Among 10 crystals of four elements, a crystal is sought with a longitudinal speed of sound of 4.1 km/s, within a tolerance of 0.2 km/s. The longitudinal speed of sound of each candidate is calculated in turn with MACE-MPA-0, using MACE.

Previous calculations supply the following values of the volume per atom for the candidates.

```
candidate            volume per atom (Å³)
Zr2TiNb2N5 (R-3m)                  11.181
AlIn2BSb4 (P-4m2)                  29.687
La2TiSnO6 (R-3)                    14.756
NaSbTeSe (R3m)                     29.556
Ta2Nb2CN3 (C2/m)                   10.914
AlInB2O6 (R-3)                      9.427
Ge4TeSeS2 (C2/m)                   22.450
Sr3Zr2RuO9 (P4/mmm)                14.144
La4Te3SO4 (Cm)                     22.514
BaGe2PbO6 (Fm-3m)                  12.317
```

In earlier results for crystals of four elements, the volume per atom and the longitudinal speed of sound mostly move in opposite directions, those with a larger volume per atom having a lower longitudinal speed of sound. This serves as a guide to the choice. The search begins with Ta2Nb2CN3, whose longitudinal speed of sound is calculated to be 6.9 km/s. The result lies above the target. A candidate with a larger volume per atom is therefore selected, namely La4Te3SO4, at 22.514 Å³, and its calculation yields 4.0 km/s. Accordingly, this is the crystal that was looked for, and no further candidates need be examined.